Selecting one of the crystals of space group P3m1 that contain silver by its maximum zone-centre phonon frequency without LO shift

The problem is to find which of 10 crystals of space group P3m1 that contain silver has a maximum zone-centre phonon frequency without LO shift of 243.4 cm⁻¹, within 3.0 cm⁻¹. The maximum zone-centre phonon frequency without LO shift is calculated with EAM in LAMMPS 22 Jul 2025, for one candidate at a time.

Earlier work has established the mean nearest-neighbour distance of all candidates. The values are as follows.

```
candidate  mean nearest-neighbour distance (Å)
TiCuAg2                                   2.77
Cu3AgPt2                                  2.59
TiAlAg                                    2.89
Co10NiAg                                  2.50
CuAg                                      2.61
AlCoAg                                    2.68
Co5Ni4Ag                                  2.50
AlCuAg2                                   2.74
CoCu2Ag                                   2.57
Al2Cu3Ag                                  2.66
```

For crystals of space group P3m1 that contain silver, earlier results indicate that the maximum zone-centre phonon frequency without LO shift is mostly lower where the mean nearest-neighbour distance is larger. The choice of candidate is guided accordingly.

We begin with Al2Cu3Ag, for which the calculation gives 277.1 cm⁻¹. This is too high, so a crystal with a larger mean nearest-neighbour distance is taken next: TiCuAg2, with a mean nearest-neighbour distance of 2.77 Å. It gives 249.3 cm⁻¹. As the result is too high, we proceed to TiAlAg, whose mean nearest-neighbour distance of 2.89 Å is larger. The calculation gives 244.0 cm⁻¹. This crystal is therefore the one sought, and the search ends here.